We looked for the biaxial strain in the (0001) plane at which the minimum direct gap of PtSnS4 (P-3m1) comes to 1.121 eV, allowing a tolerance of 0.010 eV. Each run used PBE+D3(BJ) in GPAW 26.7.0. Calculations are available only at the following settings: -1, 0, +1 and +2 %.

The first run, at +1 %, gives 1.183 eV. The result lies above the target. To learn which way to move, a second run was made at 0 %, and it gives 1.298 eV. A straight line through the last two runs reaches the target at about +1.5 %. The nearest available setting is +2 %, which gives 1.121 eV. That is close enough to the target of 1.121 eV, and the search ends.